**WSi2 (I4/mmm): control of the shear modulus by variation of the share of Si replaced by Ge**

The share of Si replaced by Ge at which the shear modulus of WSi2 (I4/mmm) reaches 203.31 GPa, within 2.00 GPa, is determined from calculations with HSE06 in the unnamed code. The set of settings for which runs are possible is limited to 0, 25, 50, 75 and 100 %.

The search is started at 50 %, which yields 191.16 GPa.

This value is too low. Since a single run does not show in which direction the setting must be changed, a second calculation is performed at 75 %, which gives 180.07 GPa.

The last two runs define a straight line that meets the target near 23 %. The closest setting that can be used is 25 %, which gives 202.40 GPa.

The result therefore agrees with the target of 203.31 GPa within the tolerance, so no further runs were made. In total, three runs were required.

All runs described above are listed in the following table in the order in which they were performed.

| share replaced (%) | shear modulus (GPa) |
|---|---|
| 50 | 191.16 |
| 75 | 180.07 |
| 25 | 202.40 |